This search examines 10 crystals of space group R-3m that contain nitrogen for a longitudinal speed of sound of 5.96 km/s, with a tolerance of 0.10 km/s. Each candidate is calculated individually with MACE-MPA-0, using MACE 0.3.16. As a basis for the selection, the table lists the previously known mean atomic mass of each candidate.

```
candidate	mean atomic mass (u)
Zr4Ti2NbN7	46.54
Hf3V2N5	70.74
Sc2Al2InN5	32.87
Hf8B3NO4	96.15
Hf3W2N5	97.32
YInN2	57.94
Zr3Hf4N7	77.55
Hf2V3N5	57.98
Zr2Hf3N5	78.80
GaIn4N5	59.90
```

In earlier results for crystals of space group R-3m that contain nitrogen, the crystals with a higher mean atomic mass mostly have a lower longitudinal speed of sound. The search makes use of this.

1. Hf2V3N5 is calculated first. Its longitudinal speed of sound is 6.52 km/s.
2. The value is above the target. A higher mean atomic mass is therefore sought, and Hf3V2N5 (70.74 u) is calculated next, giving 5.95 km/s.

Accordingly, this is the crystal sought, and the search is concluded.